The aim is to find the biaxial strain in the (001) plane at which Fe2CoNi2Pt3 (Pmm2) has a volume per atom of 12.75 Å³, to within 0.01 Å³. Calculations use PBEsol in VASP 6.6.1. The available settings are 0, +0.5, +1 and +1.5 %. No other settings can be run.

A first calculation at 0 % yields 12.58 Å³. The current result is too low. It is known that stretching a crystal usually gives it more volume. This points to +1 %, which gives 12.69 Å³. Drawing a straight line through the last two results gives about +1.55 %. At +1.5 %, the nearest setting, the result is 12.75 Å³. This value is within the tolerance of the target. The search took three runs in total.

The following table gives every run in sequence.

| strain (%) | volume per atom (Å³) |
|---|---|
| 0 | 12.58 |
| 1 | 12.69 |
| 1.5 | 12.75 |